Question: at which strain along [100] under uniaxial stress does Ti3Ta2Al11 (P4mm) reach a mean nearest-neighbour distance of 2.7699 Å, to within 0.0009 Å? The answer comes from PBEsol calculations run in VASP 6.6.1. We only have calculations at 0, +1.2, +2.4 and +3.6 %, so those are the settings to choose from.

At 0 %, the first result is 2.7498 Å.
So far the result is too low. We know that stretching a crystal usually moves its atoms apart, so the search moves to +1.2 %. That run gives 2.7605 Å.
From the last two runs, a linear estimate gives roughly +2.3 %. The next run is at +2.4 %, the nearest available, and gives 2.7682 Å.
The direction was right, the distance not yet. The next run, at +3.6 %, gives 2.7705 Å.
That counts as a match for the target, and the search ends here after four runs.
Between the runs, an interpolated estimate for exactly 2.7699 Å is about +3.29 %.